NbAu2 (P6/mmm): density against biaxial strain in the (11-20) plane

NbAu2 (P6/mmm): which biaxial strain in the (11-20) plane gives a density of 16.5 g/cm³, to within 0.1 g/cm³? Calculations with rev-vdW-DF2 in VASP should answer this. The available settings are -4.5, -3, -1.5 and 0 %. No runs are possible between or beyond them.

At -3 % the result is 16.2 g/cm³. -4.5 % next, because the value is too low and stretching a crystal usually lowers its density. Result: 16.5 g/cm³. Inside the tolerance, so search finished. Total: two runs.